We look for a minimum direct gap of 5.9 eV, within 0.2 eV, among 11 crystals that contain nitrogen, calculating one candidate at a time with G0W0@LDA in ABINIT. Before these calculations, the structures had been relaxed with a different method, PBEsol.

Here are the candidates with their known mean atomic mass:

```
candidate,structure,mean atomic mass (u)
BN,rock salt,12
AlIn2N3,P3m1,50
GaAlN2,P3m1,31
H4BrN,P-43m,16
Sc2InN3,P-3m1,41
LiZnN,half-Heusler,29
NaHfCuN2,P-4m2,59
AlN,zinc blende,20
TiNF,half-Heusler,27
Sc2GaN3,P-3m1,34
SnNF,half-Heusler,51
```

In earlier results for crystals that contain nitrogen, the minimum direct gap mostly falls as the mean atomic mass rises, so a higher mean atomic mass points to a smaller minimum direct gap. This guides our choice.

The first candidate is NaHfCuN2, with a minimum direct gap of 1.6 eV. This lies below the target. A crystal with a lower mean atomic mass comes next, namely TiNF (27 u), and the result is 3.4 eV. Since the value is too low, the next candidate has a lower mean atomic mass: H4BrN with 16 u, giving 6.7 eV. The last two results give a linear estimate of about 19 u for the mean atomic mass. Of the remaining crystals, AlN, at 20 u, is nearest, and it gives 5.8 eV. That meets the target: AlN gives 5.8 eV. The search took four runs.